# Selecting from crystals that contain iodine a crystal of given volume per atom

We seek, among 11 crystals that contain iodine, a crystal with a volume per atom of 27.6 Å³ to within 1.0 Å³. Each candidate is calculated in turn with r2SCAN, using GPAW.

What is known in advance is the mean atomic mass of each candidate, set out below.

```
candidate	structure	mean atomic mass (u)
KAs4IO6	P6/mmm	46.8
BaPbPI	Pmm2	125.6
RbICl2	R-3m	70.8
RbPbI2Br	Pmmm	125.3
CsSnI2Br	P4/mmm	117.1
AuI	Cmcm	161.9
CsKI2	P-3m1	106.5
Rb2SnI5Cl	I4mm	106.6
Li3ICl2	I4/mmm	36.4
Na2IBr	P4/mmm	63.2
CsInI2	P-3m1	125.4
```

For crystals that contain iodine, earlier results suggest a simple guide: a higher mean atomic mass usually comes with a larger volume per atom. The choice of candidates follows this rule. A first calculation, for CsKI2, gives 51.4 Å³. Since the result exceeds the target, we turn to a lower mean atomic mass and take KAs4IO6, with 46.8 u, which gives 18.8 Å³. On a linear estimate from the last two results, the target corresponds to a mean atomic mass of roughly 62.9 u. The closest remaining candidate is Na2IBr, at 63.2 u, which yields 30.3 Å³. With the value of 30.3 Å³ for Na2IBr as the nearest result, the search has reached its end. What has been computed so far, read together with the rule that shaped the search, requires a mean atomic mass between 46.8 u and 63.2 u. Among the candidates still untried, none has a mean atomic mass in that range.